Which of 8 crystals of space group I4_1/amd has a band gap of 3.0 eV, within 0.2 eV? I calculate the band gap with PBEsol in the unnamed code, one candidate at a time. Earlier calculations provide the formation energy for each candidate, as follows.

| candidate | formation energy (eV/atom) |
|---|---|
| InPO4 | -2.0414 |
| ScPO4 | -2.9974 |
| MoB | -0.5687 |
| LuPO4 | -3.0743 |
| ReB | -0.1186 |
| LiSbSe2 | -0.6456 |
| YPO4 | -3.1248 |
| LiInSe2 | -0.7752 |

Among crystals of space group I4_1/amd, those with a higher formation energy have mostly shown a smaller band gap in earlier results. I relied on this when selecting candidates. My first calculation is for LuPO4 and gives 6.0 eV. That is too high, so I take a crystal with a higher formation energy next: InPO4, with -2.0414 eV/atom. It gives 3.1 eV. InPO4 meets the target with 3.1 eV, after two runs.